Which of the single layers has the wanted work function

Target: a work function of 5.629 eV, within 0.040 eV. The candidates are 10 single layers. We run r2SCAN calculations in GPAW, one crystal after another.

The table below shows the mean nearest-neighbour distance for each candidate. These values come from earlier calculations.

```
candidate    mean nearest-neighbour distance (Å)
MoSeS                                      2.451
NbMoTe4                                    2.768
Ti2MoS6                                    2.409
TaW2S6                                     2.419
NbWS4                                      2.422
FeBr2                                      2.619
TaTeSe                                     2.663
TiTe2                                      2.773
ZrSn2Te4Se2                                2.812
TaMoSe4                                    2.556
```

We pick candidates using earlier results for single layers. In that group, a larger mean nearest-neighbour distance mostly means a smaller work function.

The first candidate is TaTeSe. Its work function comes out as 5.181 eV.

Too low. We move to a smaller mean nearest-neighbour distance and try TaMoSe4 (2.556 Å). The result is 5.611 eV.

This is the crystal the search was after. It took two runs to find it.